### Dependence of the band gap of CdPbTe2 (I4/mcm) on pressure

For CdPbTe2 (I4/mcm), the pressure yielding a band gap of 0.703 eV to within 0.001 eV is sought. HSE06@PBE calculations with GPAW 26.7.0 are used for this purpose. The crystal structures had been relaxed beforehand with r2SCAN. Runs could be performed at 0, 1.5, 3 and 4.5 GPa only.

The search is started at 0 GPa, where 0.613 eV is obtained. The value from the first run at an extreme setting was found to be too low, which left settings on one side only. 3 GPa was taken next and gave 0.700 eV. Proceeding further in the same direction, a calculation at 4.5 GPa is performed and gives 0.703 eV. This result is within the tolerance, so the search was concluded.